The aim was to find the biaxial strain in the (100) plane that brings the band gap of W4Se3S5 (Cm) to 1.64 eV, within 0.02 eV. The calculations used GFN1-xTB in tblite. Structural relaxation was carried out earlier with a separate method, PBE+D3(BJ). No setting other than 0, +1, +2 and +3 % is accessible to the calculations.

A first calculation at +3 % yielded 1.41 eV. The search began at an extreme setting. That run gave a value below the target. All remaining candidates therefore lie on one side. The next run, at +2 %, gives 1.63 eV. This lies within the tolerance of the target value. No further runs are needed.